Task: among 12 crystals that contain zinc, find one with a band gap of 1.066 eV (tolerance 0.050 eV). Method: LDA, in GPAW 26.7.0, one candidate per run. Structures: relaxed with PBE before these calculations.

The mean atomic mass of each candidate is already known:

```
candidate            mean atomic mass (u)
Sr2ZnMoO6 (Fm-3m)                   43.26
Zn2CdNi (P4/mmm)                    75.47
Zn3Hg5SeS7 (P3m1)                   93.91
ZnSe (zinc blende)                  72.18
Zn3TeSeS (Cm)                       72.46
ZnHg3Se2S2 (I4/mmm)                111.15
CdZnS2 (R3m)                        60.48
ZnO (wurtzite)                      40.69
ZnHg2Te2S (P3m1)                   125.64
MgZnCd2O4 (P3m1)                    47.31
ZnGeSn2O4 (Cm)                      54.93
ZnCd3Se2S2 (I4/mmm)                 78.08
```

Among crystals that contain zinc, a higher mean atomic mass has mostly gone with a smaller band gap in earlier results. The choice of candidate follows this trend.

1. First, Zn3TeSeS. Result: 0.794 eV.
2. Too low, so a crystal with a lower mean atomic mass is next: CdZnS2, with mean atomic mass 60.48 u. It gives 1.042 eV.

This crystal is the one sought, and the search ends.